Here we search among 8 crystals of space group P3m1 that contain carbon for one with a density of 10.655 g/cm³, within 0.300 g/cm³. Each candidate is calculated in turn with PW91 in GPAW.

Each candidate comes with a known mean atomic mass, as listed below.

```
candidate   mean atomic mass (u)
TaSiC2                        58
NbSiC2                        36
Si2SnC5                       29
HfTaCN                        96
ZrHfCN                        74
ZrSiC2                        36
Zr3TaAl2C2                    67
HfSiC2                        58
```

Previous results for crystals of space group P3m1 that contain carbon point to a simple trend, in which those with a higher mean atomic mass mostly also have a higher density. The choice of candidates follows this trend.

The first candidate is ZrSiC2, and its density comes out as 4.436 g/cm³. That is too low, so next comes a crystal with a higher mean atomic mass: ZrHfCN, whose mean atomic mass is 74 u. It gives 9.907 g/cm³. Too low, so we move to a higher mean atomic mass and try HfTaCN (96 u). Its result is 13.879 g/cm³. No untried candidate has a mean atomic mass between 74 u and 96 u, which is where the results so far and the search rule place the wanted crystal. The search therefore closes here, after three runs, with ZrHfCN's 9.907 g/cm³ as the closest result.